The aim was a transverse strain of -0.436 % for Mg2SiSnN4 (I-4), with a tolerance of 0.060 %, reached by varying the strain along [001] under uniaxial stress. All runs were done in UPET 0.3.1 at the PET-OMAD-S+D3(BJ) level. Runs were available for -1.6, -0.8, +0.8 and +1.6 %, and only for these.

At +1.6 %, the starting point, the result was -0.641 %. The result up to this point was too low, and a crystal that is stretched in one direction usually shrinks across it. The search accordingly moved to -0.8 %, where the value was 0.362 %.

A straight line through the last two runs reached the target at about +1.11 %. The nearest available setting was +0.8 %, which gave -0.321 %. Neither +0.8 % nor +1.6 % gave a result within the tolerance, although the target of -0.436 % lay between their results and no available setting lay between them. The closest result was -0.321 %, for +0.8 %. A straight line between the two results reached the target at about +1.09 %.